# Searching crystals that contain sulfur for a target minimum direct gap

The aim is to find, among 14 crystals that contain sulfur, one with a minimum direct gap of 2.8 eV (tolerance 0.1 eV). Each candidate is calculated in turn with r2SCAN+rVV10 in VASP. Structures were relaxed beforehand with r2SCAN.

Each candidate with its known mean atomic mass:

```
candidate         mean atomic mass (u)
ZrHfSn2S8 (C2/m)                  63.6
Ga2CuAuS4 (I-4)                   66.0
Zr2As3S12N (Pm)                   44.8
Pb10SeS9 (C2/m)                  122.0
TlAu3S2 (C2/m)                   143.2
Pb4TeS3 (R-3m)                   131.6
LaCuSO (P4/nmm)                   62.6
MgZnS2 (R3m)                      38.5
Sc2Ge2Te3S2 (Cm)                  75.8
Zr2BiAs3S12 (Pm)                  55.6
LiTaS3 (R3c)                      56.8
KAlTeS (Pmm2)                     56.4
ZrS2 (Pca2_1)                     51.8
MgBeHgS3 (P3m1)                   55.0
```

For crystals that contain sulfur, earlier results mostly pair a higher mean atomic mass with a smaller minimum direct gap, and this guides the search.

For Pb4TeS3, the first candidate, the result is 0.8 eV. Below the target, hence Zr2As3S12N next, whose mean atomic mass of 44.8 u is lower. Result: 1.4 eV. Too low. Next is MgZnS2, with the lower mean atomic mass of 38.5 u, giving 3.0 eV. No untried candidate has a mean atomic mass between 38.5 u and 44.8 u, the range indicated by the results and the search rule. The search therefore ends after three runs without a match, with MgZnS2 closest at 3.0 eV.